**A target minimum direct gap among crystals of two elements**

I have 9 crystals of two elements to choose from and want one with a minimum direct gap of 1.46 eV, within 0.08 eV. The minimum direct gap is calculated with B3LYP in PySCF, candidate by candidate. The geometries were fixed in advance by a relaxation with PBE+D3(BJ), and these calculations used them as they were.

I do not need to calculate the mean atomic mass. It is known for all candidates and listed here.

```json
[
  {"candidate": "SnS2 (CdI2 type)", "mean atomic mass (u)": 60.94},
  {"candidate": "MoS2 (P6_3/mmc)", "mean atomic mass (u)": 53.36},
  {"candidate": "SiS2 (P4_2/nmc)", "mean atomic mass (u)": 30.74},
  {"candidate": "WSe2 (P6_3/mmc)", "mean atomic mass (u)": 113.93},
  {"candidate": "InSe (P6_3/mmc)", "mean atomic mass (u)": 96.90},
  {"candidate": "InTe (P6_3/mmc)", "mean atomic mass (u)": 121.21},
  {"candidate": "GeS2 (I-42d)", "mean atomic mass (u)": 45.58},
  {"candidate": "InS (C2/m)", "mean atomic mass (u)": 73.44},
  {"candidate": "InS (P6_3/mmc)", "mean atomic mass (u)": 73.44}
]
```

Among crystals of two elements, a higher mean atomic mass mostly goes with a smaller minimum direct gap, as earlier results show. This tells me which candidate to try.

The first candidate is SiS2. Its minimum direct gap comes out as 3.43 eV. Since the value is too high, I choose a crystal with a higher mean atomic mass, namely InSe at 96.90 u. Its result is 1.44 eV. So this is the crystal the search was after, and I stop here.